# Candidates with a given maximum gap near the Fermi level from phosphorus-doped crystals

The target is a maximum gap near the Fermi level of 0.8 eV, with a tolerance of 0.1 eV, among 11 phosphorus-doped crystals. Each candidate is calculated in turn with r2SCAN in the unnamed plane-wave code.

The table below lists the distance to the site's neighbours of each candidate, taken from earlier calculations.

| candidate | crystal structure | defect | mean distance to neighbours (Å) |
|---|---|---|---|
| GeSb2Te4 | R3m | P-doped, cell of 28 atoms | 2.636 |
| KBi2SbO6 | R3 | P-doped, cell of 40 atoms | 1.754 |
| MgAl2O4 | spinel | P-doped, cell of 56 atoms | 2.328 |
| Ba2In2O5 | Ima2 | P-doped, cell of 36 atoms | 2.459 |
| Y2Ti2O7 | Fd-3m | P-doped, cell of 44 atoms | 2.397 |
| Sn3TeSe8 | – | P-doped, sheet, cell of 36 atoms | 2.581 |
| RbCa2AsSe | I-4m2 | P-doped, cell of 25 atoms | 2.766 |
| MgZnSe2 | R-3m | P-doped, cell of 52 atoms | 2.572 |
| Ca3SiO | Imma | P-doped, cell of 40 atoms | 3.341 |
| MgSc2GeO6 | P2_1/c | P-doped, cell of 40 atoms | 2.397 |
| InGaZnO4 | R3m | P-doped, cell of 28 atoms | 2.392 |

Within phosphorus-doped crystals, earlier results point to a smaller maximum gap near the Fermi level for those with a larger distance to the site's neighbours, in most cases. This serves as a guide in the search.

For P-doped Ca3SiO, the first candidate, the result is 0.4 eV. The result falls short of the target. Moving to a smaller distance to the site's neighbours, the next candidate is P-doped RbCa2AsSe (2.766 Å), which gives 0.5 eV. That is too low, so a crystal with a smaller distance to the site's neighbours comes next: P-doped GeSb2Te4, with 2.636 Å. It gives 0.3 eV. Contrary to the rule of thumb, P-doped GeSb2Te4 took the value further from the target. Clearly distance to the site's neighbours does not decide everything, and the search continues. With the result too low, P-doped Ba2In2O5 follows, having a smaller distance to the site's neighbours of 2.459 Å. It gives 0.8 eV. This is the crystal that was looked for, so the search ends here.